Searching films with (001) faces for a given work function

The question here is which of 13 films with (001) faces reaches a work function of 4.33 eV, within 0.09 eV. Candidates are calculated one after the other with WC, using SIESTA 5.4.2. For each candidate, the mean nearest-neighbour distance is already known from previous calculations. These values are listed below.

| candidate | crystal structure | film | mean nearest-neighbour distance (Å) |
|---|---|---|---|
| Mg3Cu2O5(001) | – | 10 Å, Cu at the surface | 2.1092 |
| VNi2(001) | Immm | 15.0 Å | 2.4754 |
| Cu4Pt(001) | – | 13 Å, Cu at the surface | 2.4974 |
| CrO2(001) | P4_2/mnm | 7.2 Å | 1.7775 |
| FeCo(001) | Cmme | 7.9 Å | 2.3756 |
| Ge3Sn3Se4O8(001) | – | 8 Å, Se at the surface | 2.0516 |
| ZrHfAg(001) | – | 12 Å, Hf at the surface | 2.9491 |
| NiCu(001) | P4/nmm | 14.1 Å | 2.4496 |
| Cu3AgPt(001) | – | 13 Å, Ag at the surface | 2.5621 |
| AgW2(001) | Fmmm | 6.9 Å | 2.7056 |
| ZrTiAg(001) | – | 12 Å, Ti at the surface | 2.8586 |
| PdSi(001) | Pnma | 6.2 Å | 2.4287 |
| Cu3AuPt(001) | – | 13 Å, Au at the surface | 2.5629 |

Within films with (001) faces, previous results show an opposite trend between the two properties: as the mean nearest-neighbour distance increases, the work function mostly decreases. The next candidate is chosen with this in mind.

First, Ge3Sn3Se4O8(001) is calculated. Its work function is 5.38 eV.

To bring the result down, the search picks a crystal with a larger mean nearest-neighbour distance: VNi2(001) (2.4754 Å). It gives 4.46 eV.

Drawing a straight line through the last two points gives a mean nearest-neighbour distance of roughly 2.5353 Å for the target, and the nearest remaining candidate, Cu3AgPt(001) (2.5621 Å), yields 4.08 eV.

By a linear estimate from the last two results, the target corresponds to a mean nearest-neighbour distance near 2.5051 Å. The closest remaining candidate is Cu4Pt(001) (2.4974 Å), which yields 4.19 eV.

The search ends here without a match. Judging by the results so far and by the rule that guided the search, the wanted crystal should have a mean nearest-neighbour distance between 2.4754 Å and 2.4974 Å, but none of the untried candidates lies in that range. The closest result was that of VNi2(001), at 4.46 eV.